## Finding the biaxial strain in the (010) plane that gives SiGe5N8 (Pm) the wanted minimum direct gap

In this exercise, the biaxial strain in the (010) plane is varied until the minimum direct gap of SiGe5N8 (Pm) lies within 0.030 eV of 4.195 eV. The minimum direct gap is calculated with HSE06@PBE in GPAW. Structures were not relaxed with the method used here but earlier, with r2SCAN. For this exercise, the available settings are limited to -0.75, 0, +0.75 and +1.5 %.

At 0 %, the first run gives 4.042 eV.

At this point the result is too low, but one run cannot show the direction. A second run at -0.75 % yields 4.203 eV.

This result lies within the tolerance, and the search ends here.